To find the share of C replaced by Si giving C (diamond) a lattice parameter a of 5.5031 Å (tolerance 0.0900 Å), a series of PET-OMat-S calculations was run in UPET 0.3.1. Only the settings 0, 50, 87.5 and 100 % can be run.

The search starts at 50 %, with a result of 4.3761 Å. As the value is too low and one run gives no direction, a second calculation is performed at 100 %, with the result 5.4668 Å. This meets the target of 5.5031 Å within the tolerance, and the search stops here.